## Matching a target band gap of HfGeO4 (Cmmm) through adjustment of the biaxial strain in the (001) plane

This section seeks the biaxial strain in the (001) plane for which HfGeO4 (Cmmm) attains a band gap of 3.341 eV, allowing a deviation of 0.009 eV. The band gap is calculated with mBJ using VASP 6.6.1. The calculations were performed on crystal structures that had first been relaxed with r2SCAN. Runs were possible at 0, +1, +2 and +3 % only, and the discussion below is confined to these settings.

As a starting point, the calculation at 0 % gives 3.513 eV. The value obtained at the extreme setting used first is too high. This leaves only the settings on one side to be examined, beginning with +2 %, for which the calculation gives 3.393 eV. A straight line through the last two results reaches the target at about +2.9 %. The nearest available setting is +3 %, which gives 3.342 eV. As this value is within the tolerance of the target, the search is concluded, having required three runs in total.